The pressure is varied until the calculated volume per atom of Nb6PbS16 (Amm2) comes within 0.08 Å³ of 22.24 Å³. All runs use HSE06 in the unnamed plane-wave code. Calculations can be carried out only at the following settings: 0, 1, 2 and 4 GPa.

The search begins at 0 GPa, where the result is 22.73 Å³. At this stage the result was too high. It is known that pressure lowers the volume per atom. Accordingly, the search moved to 2 GPa, where the calculated value was 21.80 Å³. The straight line through the two most recent points crosses the target at about 1.1 GPa. A run at 1 GPa, the nearest available setting, gives 22.26 Å³. This result lies within the tolerance, and the search ended.